Identifying, among crystals of three elements, a crystal of given volume per atom

Which of 8 crystals of three elements has a volume per atom of 20.33 Å³, within 0.30 Å³, is determined by calculating the volume per atom of one candidate at a time with PBE in VASP. Known values of the mean atomic mass are available for all candidates and are given in the following table.

| candidate | structure | mean atomic mass (u) |
|---|---|---|
| VPdCl4 | P4/mmm | 49.86 |
| Lu3Hf2F | P6/mmm | 150.15 |
| Ta3BeAl | Pm-3m | 115.77 |
| Ga2Ge3O | P4mm | 62.22 |
| HfTl2F6 | Fm-3m | 77.92 |
| BiSb4O | P6/mmm | 118.67 |
| HfSiF | P6_3mc | 75.19 |
| LiBeF3 | cubic perovskite | 14.59 |

The selection relies on a trend seen in earlier results for crystals of three elements: a higher mean atomic mass mostly accompanies a larger volume per atom.

For the first candidate, Lu3Hf2F, the volume per atom comes out as 28.58 Å³. Since the value exceeds the target, the search moves to a lower mean atomic mass and takes HfTl2F6 (77.92 u). Its result is 20.14 Å³. The value is within the tolerance of the target, so this is the crystal that was looked for, and two runs were needed.